# A wanted bulk modulus among crystals that contain calcium: work so far

I have 10 crystals that contain calcium to choose from, and I want one with a bulk modulus of 60 GPa within 3 GPa. I compute the bulk modulus for one candidate at a time, with PBEsol in VASP. I start from earlier calculations, which give the formation energy for every candidate:

```
candidate          formation energy (eV/atom)
CaCrO4 (I4_1/amd)                     -2.4515
CaCd3F8 (Pm-3m)                       -2.6204
CaO (rock salt)                       -3.0893
CaBe2As2 (P-3m1)                      -0.6305
Ba2CaBiN (P4/mmm)                     -0.8457
CaMg2SbAs (P-3m1)                     -0.8106
Ca2AsH (P4/mmm)                       -0.9181
CaMg3Se4 (Pm-3m)                      -1.4117
Ca2TiMnO6 (Fm-3m)                     -2.8131
SrCaCu4Si4 (Cmmm)                     -0.4211
```

For crystals that contain calcium, the bulk modulus is mostly lower where the formation energy is higher, according to earlier results. This guided my choice.

1. Starting with CaMg2SbAs, I get 47 GPa for the bulk modulus.
2. The value is below the target. I therefore chose Ca2AsH, with its lower formation energy of -0.9181 eV/atom, and got 46 GPa.
3. Against the rule of thumb, Ca2AsH took the result further from the target. The formation energy is clearly not the only factor, and the search goes on. Since the result is too low, I moved to CaMg3Se4, whose formation energy is lower at -1.4117 eV/atom. The result is 61 GPa.

I therefore ended the search here, since this is the crystal I set out to find.